Setting the volume per atom of Al2Ru (Fddd) by means of the biaxial strain in the (100) plane

At what biaxial strain in the (100) plane does the volume per atom of Al2Ru (Fddd) come to 13.96 Å³, within 0.02 Å³? Calculations with MACE-MPA-0 in MACE provide the answer. I could run the calculations only at the following settings: -1, -0.5, 0, +0.5 and +1 %.

A first run at 0 % resulted in 13.83 Å³. The last result was too low, and because stretching a crystal usually gives it more volume, the following run used +0.5 %. It returned 13.93 Å³. The change was in the right direction but too small. A run at +1 % gave 14.02 Å³. This search found no suitable setting. For the neighbouring settings +0.5 % and +1 %, the results lie on either side of 13.96 Å³, each outside the tolerance. I take +0.5 %, at 13.93 Å³, as the closest, and linear interpolation suggests about +0.67 %.

The table below collects each of these runs in chronological order.

\begin{tabular}{lr}
\hline
strain (\%) & volume per atom (Å³) \\
\hline
0 & 13.83 \\
0.5 & 13.93 \\
1 & 14.02 \\
\hline
\end{tabular}